**Target minimum direct gap among crystals that contain sulfur**

Which of 11 crystals that contain sulfur has a minimum direct gap of 1.69 eV, within 0.04 eV? Minimum direct gap is calculated for one candidate at a time with BLYP in SIESTA. Structure relaxation was carried out with r2SCAN prior to the calculations reported here. Mean atomic mass of the candidates, known in advance:

| candidate | mean atomic mass (u) |
|---|---|
| BiSI (Pnma) | 123 |
| Cd5Se2S3 (R3m) | 82 |
| Pb5Te2SeS2 (I4mm) | 143 |
| SnPb4Te3S2 (R-3m) | 139 |
| MgZnCd2S4 (P3m1) | 55 |
| NaYS2 (R-3m) | 44 |
| SrAgHS (P4/nmm) | 57 |
| InS (Pnnm) | 73 |
| SrAgSF (P4/nmm) | 62 |
| SrAgSBr (P4/nmm) | 77 |
| SrAgSCl (P4/nmm) | 66 |

Trend used for selection, valid for crystals that contain sulfur: a higher mean atomic mass usually goes with a smaller minimum direct gap, according to earlier results.

Cd5Se2S3 is calculated first. Result: 0.85 eV. Since the value is below the target, NaYS2 is chosen for its lower mean atomic mass (44 u). Result: 3.09 eV. A straight line through the last two results puts the target at a mean atomic mass of about 68 u. Of the candidates left, SrAgSCl comes nearest, at 66 u, and it gives 1.38 eV. Linear estimate from the last two results: mean atomic mass ≈ 62 u. Nearest remaining candidate: SrAgSF (62 u), result 1.40 eV. Too low. Next candidate with a lower mean atomic mass: MgZnCd2S4 (55 u), result 1.65 eV. The crystal sought has been found, after five runs.